At what pressure does the mean nearest-neighbour distance of Si3Ge (Pmm2) reach 2.334 Å, to within 0.002 Å? We answer this with Tersoff calculations in LAMMPS 22 Jul 2025. Since calculations could be done at 0, 1, 2, 3 and 4 GPa only, the question must be answered among these values.

Starting at 0 GPa, we find 2.364 Å. At present the result is too high. We know that pressure usually brings the atoms closer together, and this points towards 2 GPa. That setting gives 2.348 Å. From a straight line through the two latest points, the target should lie at roughly 3.7 GPa. A run at 4 GPa, the nearest setting to this, yields 2.333 Å. That settles it: 4 GPa gives 2.333 Å, close enough to 2.334 Å.